### Picking one of the crystals of four elements by its volume per atom

We have 12 crystals of four elements. We want one with a volume per atom of 12.807 Å³, give or take 0.500 Å³. Each candidate is calculated in turn, using PET-OMAD-S in UPET.

The mean atomic mass needs no new calculation. Here are the known values for all candidates.

| candidate | structure | mean atomic mass (u) |
|---|---|---|
| Sc2ZnSnN4 | Pm | 41.3 |
| Ga2CuAgSe4 | I-42m | 78.3 |
| Al2GaInP4 | R3m | 45.3 |
| Sr2CaMoO6 | Fm-3m | 40.7 |
| In8Sb4AsP3 | P3m1 | 98.3 |
| YAlIn2N4 | P2/m | 50.2 |
| K2TaNbO6 | Fm-3m | 44.8 |
| AlIn3P3N | Amm2 | 59.8 |
| Al2Ga3InN6 | R3 | 38.5 |
| SrCaPt3O8 | R3m | 64.7 |
| Cu4BN2Cl | P4/mmm | 41.1 |
| BaSrPt2As2 | P-6m2 | 127.5 |

Among crystals of four elements, a higher mean atomic mass mostly goes with a larger volume per atom. This guides our choice.

Candidate one is SrCaPt3O8, with a result of 13.577 Å³. Since the value exceeds the target, the next candidate should have a lower mean atomic mass. This is AlIn3P3N, at 59.8 u, which yields 21.428 Å³. With AlIn3P3N, we got further from the target, not closer. The rule of thumb failed here. Other factors matter besides the mean atomic mass. The search continues. Since the value exceeds the target, the next candidate should have a lower mean atomic mass. This is Al2Ga3InN6, at 38.5 u, which yields 11.673 Å³. Fit a straight line to the last two points. The target falls at a mean atomic mass of roughly 41.0 u. We pick Cu4BN2Cl (41.1 u), the nearest one left. We get 11.739 Å³. Since the value is too low, a crystal with a higher mean atomic mass is chosen next. This is K2TaNbO6, with 44.8 u, and it gives 12.672 Å³. So this is the crystal that matches the target of 12.807 Å³. The search ends.